The question is this. At which thickness of a film with (110) faces does the ionisation energy of Li3Sb (Fm-3m) reach 4.32 eV, within 0.02 eV? We answer it with calculations using HSEsol in VASP. Before these calculations, each structure had been relaxed with PBE. Not every setting can be computed. The runs are limited to 4.6, 9.3, 13.9 and 18.5 Å.

Our first run is at 13.9 Å. It yields 4.29 eV. That is too low. One run does not show which way to go, so a second run follows at 9.3 Å. It gives 4.19 eV.

The direction was wrong. A run on the opposite side, at 18.5 Å, gives 4.33 eV. The result lies within the tolerance, so no further runs are needed.